For In3Ni2 (P-3m1), we look for the strain along [11-20] under uniaxial stress that brings the density to 8.742 g/cm³, allowing a tolerance of 0.006 g/cm³. Each run is a calculation with r2SCAN in the unnamed plane-wave code. It is worth stating the constraint explicitly: the only settings available for runs are -1.6, -0.8, 0, +0.8 and +1.6 %.

The first calculation is done at 0 %. It gives 8.718 g/cm³.

The value so far is too low. Since stretching a crystal usually lowers its density, the next setting should lie on the side this indicates, and so we take -1.6 %, which gives 8.772 g/cm³.

From a linear estimate based on the last two runs, the target should lie near -0.71 %. The run at -0.8 %, as close as the settings allow, gives 8.745 g/cm³.

This is within the tolerance, and the search is complete after three runs.